# The pressure at which Be (hcp) reaches the target minimum optical phonon frequency

This search looks for the pressure at which the minimum optical phonon frequency of Be (hcp) equals 484.16 cm⁻¹, with a tolerance of 1.00 cm⁻¹. The calculations are done with PBEsol in the unnamed code. Calculations are available only at 0, 2.5, 5 and 10 GPa.

Run one is made at 0 GPa and gives 469.01 cm⁻¹.

A value too low at the extreme setting leaves settings on one side only. Of these, 5 GPa comes next. Its result is 483.86 cm⁻¹. With the target at 484.16 cm⁻¹, the result falls within the tolerance. The search therefore stops.